At which biaxial strain in the (001) plane does the mean nearest-neighbour distance of K3TaO8 (I-42m) reach 1.843 Å, within 0.001 Å? Calculations with PBEsol in VASP answer this. Only a discrete set of settings can be examined here, namely -1.6, -0.8, 0, +0.8 and +1.6 %.

A first calculation at 0 % yields 1.840 Å.

It helps here to recall that stretching a crystal usually moves its atoms apart. The value obtained so far is too low, so the next run uses +0.8 %, on the side this indicates, and yields 1.843 Å. This lies within the tolerance of the target, so the search ends after two runs.